# H3C4S2NO (P-1): adjusting the pressure to match a given effective hole mass

We want the pressure that brings the effective hole mass of H3C4S2NO (P-1) to 0.74 mₑ, with a tolerance of 0.01 mₑ. To find it, we run calculations with r2SCAN+rVV10 in VASP 6.6.1 at several settings. All crystal structures were first relaxed with HSE06+D3, and the calculations were then done on those structures. Only the settings 0, 0.5, 1 and 1.5 GPa are open to us, so we work with these.

Run one is at 1.5 GPa and yields 0.67 mₑ.

We began at one end of the range and got a value below the target. The search can only continue in one direction now. Trying 1 GPa gives 0.74 mₑ. That is close enough to the target of 0.74 mₑ, and we can stop.